Among 13 crystals of space group R-3m, we look for one with a density of 5.20 g/cm³, to within 0.30 g/cm³. Each candidate is calculated in turn with PBE, using VASP.

The table below lists the known mean atomic mass of each candidate.

| candidate | mean atomic mass (u) |
|---|---|
| CrW3N4 | 82 |
| Cs2Al2S3O | 54 |
| ScZn2AuPd4 | 100 |
| Ti4CN3 | 31 |
| GeSnSe2 | 87 |
| BaSr2P2O8 | 39 |
| EuPbS2 | 106 |
| TaNbGe2 | 105 |
| NiRuSi4 | 45 |
| SrCaO2 | 40 |
| La2GaAgAu4 | 155 |
| MnCdO2 | 50 |
| InFe2Co4Si | 61 |

Among crystals of space group R-3m, a higher mean atomic mass has mostly gone with a higher density in earlier results. We use this to decide which candidate to try.

Our first choice is EuPbS2. The result is 6.64 g/cm³. Since the value is too high, we pick a candidate with a lower mean atomic mass. That is GeSnSe2, at 87 u, which yields 5.76 g/cm³. A straight line through the last two results puts the target at a mean atomic mass of about 75 u. Of the remaining candidates, CrW3N4 comes nearest (82 u), and it gives 13.73 g/cm³. With CrW3N4, the value went the wrong way despite the rule of thumb. Evidently the mean atomic mass is not the only factor, and the search goes on. We are above the target, so we move to a lower mean atomic mass and take Ti4CN3 (31 u). The result is 5.23 g/cm³. That settles it: Ti4CN3, at 5.23 g/cm³, meets the target after four runs.